This search looks for the thickness of a film with (001) faces at which the density of states near the Fermi level of FeB4 (Pnnm) comes to 0.437 states/eV per atom, within 0.009 states/eV per atom. Each run uses PBEsol in VASP. Only the values 4.5, 6, 7.5 and 9 Å can be sampled in the calculations.

A first run at 7.5 Å yields 0.278 states/eV per atom. Too low so far. To find the direction, a second run is made at 4.5 Å, giving 0.437 states/eV per atom. With 0.437 states/eV per atom at 4.5 Å, the target of 0.437 states/eV per atom is met. In total, two runs were made.